We need the pressure that brings the lattice parameter c of LaAuGe (P6_3mc) to 8.195 Å, within 0.007 Å. Runs are made with r2SCAN in VASP 6.6.1. The calculations cover 0, 0.5, 1, 1.5 and 2 GPa. No other settings are available.

We begin at 0 GPa and get 8.228 Å. It is known that pressure usually shortens the lattice parameters. The value is too high, so 0.5 GPa is the next setting. It gives 8.191 Å.

The target was 8.195 Å. This result is within the tolerance, so the search stops. By interpolation, the setting for exactly 8.195 Å is about 0.446 GPa.